## Which of the crystals of space group P-4m2 has the wanted effective electron mass: work so far

Among 9 crystals of space group P-4m2, we want one with an effective electron mass of 0.275 mₑ, accepting a deviation of up to 0.010 mₑ. The candidates are run one by one with LDA in FLEUR. Before these calculations, the structures had already been relaxed with PBE. The table below lists the minimum direct gap of each candidate, taken from earlier calculations.

```
candidate  minimum direct gap (eV)
Zn2TeS                       0.686
HfSnO4                       1.749
ZrGeO4                       0.893
Al2SbAs                      0.582
GaAlAs2                      0.649
GeSiC2                       1.818
ZnCdTe2                      0.480
MgZnTe2                      1.270
ScAlN2                       2.804
```

Within crystals of space group P-4m2, earlier results link a larger minimum direct gap to a larger effective electron mass in most cases. This relation shapes the choice of candidates.

1. We started with MgZnTe2, which gives 0.110 mₑ.
2. That is too low, so the next candidate should have a larger minimum direct gap. We chose GeSiC2, whose minimum direct gap is 1.818 eV, and it gives 0.308 mₑ.
3. Drawing a straight line through the last two results, we expect the target at a minimum direct gap of roughly 1.727 eV. HfSnO4, with 1.749 eV, is the nearest remaining candidate and gives 0.273 mₑ.

The result lies close enough to 0.275 mₑ, which makes this crystal the one we wanted. The search ended after three runs.